**Screening crystals of space group Pm that contain oxygen by mean nearest-neighbour distance**

Which of 11 crystals of space group Pm that contain oxygen has a mean nearest-neighbour distance of 1.669 Å, within 0.020 Å? The mean nearest-neighbour distance is calculated with r2SCAN+rVV10 in the unnamed code, one candidate at a time.

The table below gives the known mean atomic mass of each candidate.

\begin{tabular}{lr}
\hline
candidate & mean atomic mass (u) \\
\hline
Cr3WO12 & 33.2 \\
TiV4RuW2O20 & 37.2 \\
WMo3O12 & 41.5 \\
HfTi2GeO8 & 39.6 \\
HfWO5 & 63.2 \\
HfMoO5 & 50.6 \\
Ge4TeSeSO & 68.1 \\
HfGeSn2O8 & 51.4 \\
Pt2SeSO2 & 88.9 \\
SrPb3O4 & 96.7 \\
CrWO6 & 41.5 \\
\hline
\end{tabular}

Previous results for crystals of space group Pm that contain oxygen point to a simple pattern. Where the mean atomic mass is higher, the mean nearest-neighbour distance is mostly larger as well, and the search follows that. First up is Ge4TeSeSO, which gives 2.322 Å. That is too high, so a crystal with a lower mean atomic mass is next: Cr3WO12, whose mean atomic mass is 33.2 u. It gives 1.666 Å. This crystal fits the target, and the search ends here.